Calculations with PBEsol in the unnamed code, made for one candidate at a time, are to find which of 10 crystals of space group Pm that contain phosphorus has an effective electron mass of 0.09 mₑ, within 0.02 mₑ.

The table below lists the band gap of each candidate, taken from calculations made earlier.

\begin{tabular}{lr}
\hline
candidate & band gap (eV) \\
\hline
Al4Ga2Sb3AsP2 & 0.32 \\
Ga6SbAs2P3 & 0.34 \\
Al4Ga2Sb3P3 & 0.34 \\
Al4Ga2Sb3As2P & 0.31 \\
TaNbP2O10 & 1.89 \\
Al2GaIn2B3P8 & 0.31 \\
Al3Ga2InP6 & 1.35 \\
Al2AsP & 1.19 \\
Cs2AsPH4O8 & 4.35 \\
AlGaInBP4 & 0.54 \\
\hline
\end{tabular}

Earlier results for crystals of space group Pm that contain phosphorus show that those with a larger band gap mostly have a larger effective electron mass. This relation guides the choice among the candidates.

1. Al2AsP is taken first, with a result of 0.31 mₑ.
2. To bring the value down, a crystal with a smaller band gap is needed. AlGaInBP4, with 0.54 eV, gives 0.52 mₑ.
3. The result for AlGaInBP4 moved away from the target, against the rule of thumb, so the band gap is not all that counts. The search goes on. To bring the value down, a crystal with a smaller band gap is needed. Al4Ga2Sb3As2P, with 0.31 eV, gives 0.08 mₑ.

With this result the search is complete after three runs, and this crystal is the one sought.